**Matching a wanted density of states near the Fermi level within crystals that contain ruthenium**

Search over 12 crystals that contain ruthenium for a density of states near the Fermi level of 0.44 states/eV per atom, within 0.02 states/eV per atom. One HSE06 calculation per candidate, run in the unnamed plane-wave code. Before the calculations, each structure was relaxed using r2SCAN.

The mean atomic mass is already known for every candidate:

| candidate | structure | mean atomic mass (u) |
|---|---|---|
| HfTaNbRu3 | P4mm | 125.9 |
| Al3CuRu2 | P4/mmm | 57.8 |
| Al3NiIrRu | P4mm | 72.2 |
| Al2NiRu | Heusler | 53.4 |
| HfRu2Si2 | I4/mmm | 87.4 |
| Ru2SiGe3 | P3m1 | 74.7 |
| Pt3Ru2 | R-3m | 157.5 |
| RuSn2 | I4/mcm | 112.8 |
| Al5Co4Ru | P4/mmm | 47.2 |
| Ti2RuMo | Heusler | 73.2 |
| NiRu5 | P-6m2 | 94.0 |
| IrRu | P4/nmm | 146.6 |

In earlier results for crystals that contain ruthenium, mean atomic mass and density of states near the Fermi level mostly rise together: a higher mean atomic mass goes with a higher density of states near the Fermi level. The next candidate is chosen on that basis. The first candidate is Al5Co4Ru. Its density of states near the Fermi level comes out as 0.17 states/eV per atom. Below target. Next is NiRu5, with a higher mean atomic mass of 94.0 u: 0.69 states/eV per atom. From the last two results on a straight line, the target lies at about 71.5 u in mean atomic mass. The run on Al3NiIrRu (72.2 u) gives 0.19 states/eV per atom. A linear estimate puts the target at a mean atomic mass of about 83.1 u. HfRu2Si2 comes nearest with 87.4 u and yields 0.24 states/eV per atom. After four runs, no crystal was found. The search rule and the results point to a mean atomic mass from 87.4 u to 94.0 u. No remaining candidate lies in that window. Closest so far: HfRu2Si2, with 0.24 states/eV per atom.